Using PBEsol in GPAW, we calculate the minimum direct gap of GaSe (single layer) at several settings of the biaxial strain in its plane, looking for the one that gives 2.008 eV within 0.030 eV. Runs are available at -0.8, 0, +0.8 and +1.6 % and at no other settings.

The first run, at +1.6 %, gives 1.844 eV. The value from the first run, made at the end of the range, is too low. The remaining settings all lie on one side, so +0.8 % comes next. It yields 2.022 eV. That result is close enough to 2.008 eV, and we can stop.